The density of HfSnO3 (cubic perovskite) should come to 8.35 g/cm³ (tolerance 0.03 g/cm³). The pressure is varied, and each setting is calculated with PET-OMAD-S in UPET 0.3.1. Calculations are limited to 0, 3, 6 and 12 GPa.

Starting at 12 GPa, the calculation gives 8.86 g/cm³. So far the value is too high. Known from physics: pressure raises the density. Next run uses 6 GPa and gives 8.62 g/cm³. Straight-line estimate: -0.7 GPa. The run at 0 GPa, nearest to it, yields 8.35 g/cm³. Close enough to 8.35 g/cm³. Stopped after three runs.